For WMoS4 (P-6m2), the band gap is to be brought to 0.66 eV within 0.01 eV by choosing the pressure. Runs use LDA in Elk. Relaxation of the structures was done first, with PBE+D3(BJ). Runs are possible only at 0, 0.5, 1 and 1.5 GPa.

Starting at 0 GPa, the value comes out at 0.73 eV. Since the first run sat at the edge of the available settings and its value was too high, the remaining settings all lie on one side. Of these, 1 GPa is tried next and gives 0.66 eV. The result is within the tolerance. The search is complete after two runs.